# Choice of biaxial strain in the (001) plane to reach a specified minimum direct gap for CeO2 (fluorite)

The question addressed here is which biaxial strain in the (001) plane gives CeO2 (fluorite) a minimum direct gap of 2.06 eV, to within 0.01 eV. Runs are carried out with WC in GPAW. Calculations can be run only at the following settings: -1.5, -0.75, 0, +0.75 and +1.5 %.

A first calculation at +0.75 % returns 1.99 eV. That is too low, but which way to go is not yet known from one run. A trial at 0 % gives 2.03 eV. A straight line through the last two runs reaches the target at about -0.56 %. The nearest available setting is -0.75 %, which gives 2.06 eV. With this the target of 2.06 eV is met to within tolerance, and no further runs are needed.